Target: a band gap of 0.650 eV, within 0.080 eV. Candidates: 13 crystals of three elements. Method: PBE+D3(BJ) in GPAW, one candidate per run. Geometry relaxation had been carried out with PBE and was not repeated here.

The mean atomic mass of each candidate is already known and is listed below.

```
candidate         mean atomic mass (u)
Al2AsN (P3m1)                    35.72
GaBi3Br3 (Pm-3m)                133.77
GaInO3 (Pna2_1)                  46.51
Mg4Te3Se (P3m1)                  69.87
Cd3SeS2 (P3m1)                   80.05
In2CdSe4 (Ama2)                  93.99
AuTe2Cl (Cmcm)                  121.91
MgZnO2 (Pm)                      30.42
Si2GeC (P3m1)                    35.20
AlIn3As4 (Amm2)                  83.89
SnSiO4 (Cc)                      35.13
AlGa3Se6 (Cm)                    71.00
InCuSe2 (I-42d)                  84.08
```

For crystals of three elements, earlier results indicate that a higher mean atomic mass mostly goes with a smaller band gap. The next candidate is chosen on this basis. The first candidate is Mg4Te3Se. Its band gap comes out as 1.972 eV. The result exceeds the target. The next candidate has a higher mean atomic mass: GaBi3Br3 (133.77 u), which gives 0.000 eV. A straight line through the last two results puts the target at a mean atomic mass of about 112.71 u. Of the remaining candidates, AuTe2Cl comes nearest (121.91 u), and it gives 0.000 eV. The result falls short of the target. The next candidate has a lower mean atomic mass: In2CdSe4 (93.99 u), which gives 0.527 eV. From a straight line through the two most recent results, the target lies at a mean atomic mass of about 87.47 u. The next run is therefore InCuSe2 (mean atomic mass 84.08 u), giving 0.000 eV. The result for InCuSe2 does not follow the trend in mean atomic mass. The search is continued with this in mind. Since the value is below the target, AlGa3Se6 is chosen next for its lower mean atomic mass of 71.00 u. It yields 0.718 eV. This meets the target of 0.650 eV, so the search ends with this crystal after six runs.